Which of 11 crystals that contain cadmium has a band gap of 1.690 eV, within 0.070 eV? The band gap was calculated for one candidate at a time with r2SCAN in GPAW 26.7.0.

Earlier calculations provide the formation energy for every candidate, as given in the following table.

```
candidate           formation energy (eV/atom)
Cd3HgSe2S2 (Pmm2)                       −0.650
ZnCd3S4 (Pm)                            −0.852
Cd4Te3S (Cm)                            −0.595
CdCu2PbTe4 (I-42m)                      −0.246
ZnCd2HgS4 (P3m1)                        −0.697
Be3CdTe2S2 (Cmm2)                       −0.652
CdHg3As8 (C222)                         −0.027
CdSnO3 (R3m)                            −1.371
MgZn2CdO4 (P1)                          −1.771
Mg3ZnCd2Te6 (P31m)                      −0.806
ZnCdSe2 (P3m1)                          −0.774
```

The selection is guided by earlier results for crystals that contain cadmium: in these, a higher formation energy mostly goes with a smaller band gap.

1. The first candidate is Be3CdTe2S2, whose band gap comes out as 1.603 eV.
2. To raise the result, a candidate with a lower formation energy is needed. ZnCd2HgS4, at −0.697 eV/atom, gives 1.095 eV.
3. Against the rule of thumb, ZnCd2HgS4 takes the result further from the target. This indicates that the formation energy does not account for everything, and the search is continued. As the result falls short of the target, the search moves to a lower formation energy. The next candidate, ZnCd3S4 (−0.852 eV/atom), yields 1.713 eV.

The result falls within the tolerance, so this crystal is the one that was looked for, and the search ends after three runs.